Target density for GaIn3Se4 (P3m1): a scan over strain along [1-100] under uniaxial stress

The aim is to find the strain along [1-100] under uniaxial stress at which the density of GaIn3Se4 (P3m1) reaches 5.399 g/cm³, within 0.005 g/cm³. Calculations with PBE+D3(BJ) in VASP 6.6.1 answer this. Only the settings -2, -1, 0, +1 and +2 % were available for the runs.

We begin at 0 %. The result is 5.372 g/cm³. The value obtained so far is too low. Since stretching a crystal usually lowers its density, the search moves to −1 %. This run gives 5.398 g/cm³. The tolerance is met, and the search stops after two runs.